**Tuning the lattice parameter a of CdTe (zinc blende) through the pressure**

The question here is at which pressure the lattice parameter a of CdTe (zinc blende) reaches 6.49 Å, within 0.01 Å, and we answer it with PBEsol calculations in Quantum ESPRESSO. What we have to work with is a fixed set of settings, namely 0, 1.5, 3 and 6 GPa.

The first run is at 6 GPa, and it comes out at 6.26 Å. What we have so far is too low. Physics helps here: pressure usually shortens the lattice parameters. Following that, the next setting is 1.5 GPa, and it gives 6.42 Å. The linear estimate from the last two runs is about -0.5 GPa. We take 0 GPa, as close as we can get, which gives 6.49 Å. So we have hit the target of 6.49 Å within the tolerance, and it took three runs in total.